Target band gap for Hf2SiGeO8 (I-4), varying the pressure

Goal: find the pressure at which the band gap of Hf2SiGeO8 (I-4) reaches 4.62 eV, within 0.01 eV. Calculations with PBEsol in VASP answer this. Possible settings: 0, 3, 6 and 12 GPa only.

First run at 0 GPa gives 4.51 eV. First run at an end of the range: too low. Remaining settings all lie on one side, and 3 GPa is next, with 4.58 eV.

Following a straight line through the last two runs, about 4.7 GPa should hit the target. At 6 GPa, the nearest setting available, the result is 4.64 eV. Search ends without a match. 4.62 eV lies between the results of the neighbours 3 GPa and 6 GPa, yet both miss the tolerance. 6 GPa comes closest at 4.64 eV, and linear interpolation puts the target near 5.0 GPa.